The following question is considered: at which biaxial strain in its plane is an electron affinity of 4.36 eV obtained for NaBiCl4 (single layer), within 0.01 eV? It is answered by calculations with HSE06@PBE in GPAW. Relaxation of the crystal structures had been carried out with PBEsol before the present calculations were made. The settings open to calculation are restricted to 0, +1, +2 and +4 %.

The first run, at +2 %, gives 4.46 eV.

The value obtained is too high. To establish which way to go, a further run is carried out at +4 %, which yields 4.54 eV.

If the last two runs are joined by a straight line, the target is reached at about -0.5 %. The nearest setting that can be used is 0 %, where the value is 4.37 eV.

Since this falls within the tolerance, the search is complete, three runs having been made.